Target lattice parameter c of SrCaTi2O6 (I-42m) and the pressure that yields it

Calculations with PBEsol in Quantum ESPRESSO 7.5 determine at which pressure the lattice parameter c of SrCaTi2O6 (I-42m) comes to 7.760 Å within 0.003 Å. The available settings are limited to 0, 2, 4 and 6 GPa.

Our starting point is 6 GPa, with a result of 7.741 Å.

So far the result is too low. From physics, pressure usually shortens the lattice parameters. This points to 4 GPa, and the run gives 7.759 Å. The result meets the target of 7.760 Å within the tolerance, so the search stops after two runs.